Finding the biaxial strain in the (100) plane at which Fe2Ni9Pt (P4/mmm) reaches a chosen mean nearest-neighbour distance

Using VASP 6.6.1 and PBEsol, we search for the biaxial strain in the (100) plane at which Fe2Ni9Pt (P4/mmm) reaches a mean nearest-neighbour distance of 2.449 Å within 0.001 Å. Calculations are available only at the following settings: 0, +1.5, +3 and +4.5 %.

The first run, at 0 %, gives 2.455 Å.
Our first choice was an extreme setting, and it produced a value that is too high. Only one side of the range is left to search. Running +3 % gives 2.449 Å.
This is within the tolerance, so the search ends.